### Searching over biaxial strain in the (0001) plane for a target density in AlInAsP (P3m1)

Here we search for one setting. What biaxial strain in the (0001) plane brings the density of AlInAsP (P3m1) to 4.242 g/cm³? We accept any result within 0.007 g/cm³. The runs use tblite with GFN1-xTB. Keep in mind that we cannot pick any setting we like. Runs exist for -0.75, 0, +0.75 and +1.5 % and nothing else.

First try: 0 %. This gives 4.330 g/cm³. So far the value is too high. Since stretching a crystal usually lowers its density, the search moves to +0.75 %. That run gives 4.286 g/cm³. A linear estimate from the last two runs puts the target near +1.50 %. We take the closest setting we have, +1.5 %. The result is 4.242 g/cm³. That meets the tolerance. No further runs are needed.